The lattice parameter a of W (bcc) should come to 3.6826 Å, within 0.0600 Å. The question is which share of W replaced by In achieves this, and PET-OMat-S calculations in UPET settle it. The calculations could be run only at 0, 25, 50, 75 and 100 %.

The first run, at 100 %, gives 3.8102 Å. Starting at one end of the range gave a value above the target. The search can now only go in one direction. It continues with 50 %. The result there is 3.3225 Å. The target is caught between 50 % and 100 %. So we run at 75 %, inside that range. It yields 3.5209 Å. The search stops here with no setting that fits. Neighbouring settings 75 % and 100 % give results on either side of 3.6826 Å. Neither is within the tolerance. Setting 100 % comes closest, with 3.8102 Å. Linear interpolation puts the target at around 89 %.